## Tuning the band gap of PtSnSe4 (single layer) through the biaxial strain in its plane

The band gap of PtSnSe4 (single layer) should come to 0.927 eV, within 0.010 eV. Runs with PBEsol in PySCF search for the biaxial strain in its plane that gives it. The only available settings are -2, -1, 0, +1 and +2 %.

The first run, at 0 %, gives 0.863 eV. Too low. One run gives no direction, so the second is at +2 %, giving 0.978 eV. The linear estimate from the last two runs is about +1.1 %, so the next run is at +1 %, the nearest setting: 0.923 eV. With this result inside the tolerance, the search is complete.

In order of execution, the runs described above were:

```
strain (%)  band gap (eV)
0                   0.863
2                   0.978
1                   0.923
```